### A search of crystals that contain aluminium by formation energy

Among 15 crystals that contain aluminium, one with a formation energy of -0.41 eV/atom is wanted. Results within 0.06 eV/atom count as a match. The formation energy comes from PET-MAD-S 1.6 calculations in UPET, done for one candidate after another.

The next table shows one value per candidate. It is the volume per atom, taken from earlier calculations.

| candidate | volume per atom (Å³) |
|---|---|
| AlGa7Sb2As5P (Pm) | 23.930 |
| AlGa3In2N6 (Cm) | 12.507 |
| Al2Cu (antifluorite) | 15.940 |
| GaAl3N4 (Cc) | 10.659 |
| Al2GaSbP2 (P3m1) | 23.090 |
| Al3AsP2 (Cc) | 21.289 |
| Al2BiAs (R3m) | 27.407 |
| AlAg5 (P2/m) | 16.983 |
| AlGa2SbP2 (Cm) | 22.892 |
| Al3BN4 (Pm) | 9.236 |
| Al5GaN6 (Amm2) | 9.992 |
| Sc4AlN5 (I4/mmm) | 10.746 |
| AlIn2Sb2P (C2/m) | 25.916 |
| Sc2Al2InN5 (R-3m) | 10.313 |
| AlAs (rock salt) | 18.317 |

The choice of candidate follows earlier results. For crystals that contain aluminium, the volume per atom and the formation energy mostly rise together.

I started with GaAl3N4. The calculation gives -1.41 eV/atom. This result is too low. So the next candidate should have a larger volume per atom. I chose Al3AsP2, with a volume per atom of 21.289 Å³. It gives -0.69 eV/atom. From the last two results, a straight line points to a volume per atom near 25.423 Å³. Among those left, AlIn2Sb2P has the closest value, 25.916 Å³. The calculation gives 0.00 eV/atom. The last two results define a straight line. On this line, the target lies at a volume per atom of about 23.167 Å³. The next candidate is Al2GaSbP2, with 23.090 Å³. It gives -0.49 eV/atom. Following a linear estimate, the target should lie at a volume per atom of about 23.551 Å³. No remaining crystal is closer to this than AlGa7Sb2As5P, at 23.930 Å³. Its result is -0.39 eV/atom. The result lies within the tolerance. This crystal is the answer, found after five runs.